# Selecting a crystal by minimum direct gap among crystals of four elements

Of 12 crystals of four elements, one with a minimum direct gap of 0.27 eV, within 0.06 eV, is sought. Each candidate is calculated in turn with LDA in CP2K. For each candidate, the formation energy is already available from earlier calculations:

```json
[
  {"candidate": "GeBi2Sb2Te7", "structure": "P-3m1", "formation energy (eV/atom)": -0.146},
  {"candidate": "Zn5TeSeS3", "structure": "Imm2", "formation energy (eV/atom)": -0.752},
  {"candidate": "GeSnTeSe", "structure": "R3m", "formation energy (eV/atom)": -0.220},
  {"candidate": "VGaSi2O8", "structure": "I-4m2", "formation energy (eV/atom)": -2.512},
  {"candidate": "YSc3InN5", "structure": "R3m", "formation energy (eV/atom)": -1.838},
  {"candidate": "Al4TeSeS2", "structure": "Pm", "formation energy (eV/atom)": -0.672},
  {"candidate": "Al3B3PN5", "structure": "Cm", "formation energy (eV/atom)": -0.861},
  {"candidate": "MgZn2CdO4", "structure": "P3m1", "formation energy (eV/atom)": -1.750},
  {"candidate": "Zn2SiGeAs4", "structure": "Pc", "formation energy (eV/atom)": -0.142},
  {"candidate": "Y2GaInO6", "structure": "P-6m2", "formation energy (eV/atom)": -2.939},
  {"candidate": "In4Te2SeS", "structure": "Pm", "formation energy (eV/atom)": -0.426},
  {"candidate": "Mo4Te4Se3S", "structure": "Cm", "formation energy (eV/atom)": -0.472}
]
```

Among crystals of four elements, a higher formation energy has mostly gone with a smaller minimum direct gap in earlier results. The choice of candidate follows this trend.

Starting with Y2GaInO6, the minimum direct gap comes out as 2.68 eV.

Too high, so a crystal with a higher formation energy is next: GeBi2Sb2Te7, with formation energy -0.146 eV/atom. It gives 0.16 eV.

Estimate (straight line, last two results): formation energy of -0.268 eV/atom. Remaining candidate closest to it: GeSnTeSe, -0.220 eV/atom. Result: 0.27 eV.

This crystal is the one sought, and the search ends.